Selecting among crystals that contain platinum by band gap

Which of 10 crystals that contain platinum reaches a band gap of 1.693 eV, to within 0.100 eV? Candidates are calculated in turn with HSEsol in VASP 6.6.1. Structural relaxation preceded these calculations and used r2SCAN.

The mean atomic mass of each candidate is already known and listed below.

| candidate | structure | mean atomic mass (u) |
|---|---|---|
| Cs2PtClF5 | I4mm | 66 |
| Cs2PtCl6 | Fm-3m | 75 |
| ZrPtSn2Te8 | C2/m | 129 |
| Pt2IN | P-4m2 | 133 |
| PtP2 | Pa-3 | 86 |
| HgPt2Te3 | P-3m1 | 162 |
| K2PtCl4 | P4/mmm | 59 |
| Cs2PtCl3F3 | Fmm2 | 69 |
| PtS | P4_2/mmc | 114 |
| AlPt3 | Cu3Au type | 153 |

The choice is guided by earlier results for crystals that contain platinum: in these, a higher mean atomic mass mostly comes with a smaller band gap. First, K2PtCl4 is calculated, giving a band gap of 3.263 eV. A value that is too high calls for a higher mean atomic mass, so PtP2, whose mean atomic mass is 86 u, is calculated next, giving 1.656 eV. This crystal meets the target of 1.693 eV, so the search ends after two runs.